The search covers 9 crystals with the cubic perovskite structure and seeks a minimum direct gap of 2.377 eV, within 0.060 eV. Each step is one revTPSS calculation in VASP. All calculations use structures relaxed earlier with PBEsol. The mean atomic mass of each candidate is already known:

```
candidate  mean atomic mass (u)
LaAlO3                       43
TlPbI3                      158
HfPbO3                       87
SnPbO3                       75
CsPbI3                      144
NaPbI3                      122
PbTiO3                       61
CaTiO3                       27
PbZrO3                       69
```

Since earlier results for crystals with the cubic perovskite structure mostly pair a higher mean atomic mass with a smaller minimum direct gap, the search is guided by the mean atomic mass.

First candidate: LaAlO3, with 3.572 eV.

The result is above the target. A higher mean atomic mass is needed, so NaPbI3 (122 u) comes next and gives 1.295 eV.

Drawing a straight line through the last two results gives a mean atomic mass of about 84 u. The closest remaining crystal is HfPbO3, at 87 u, with 2.432 eV.

With 2.432 eV, HfPbO3 meets the target. The search took three runs.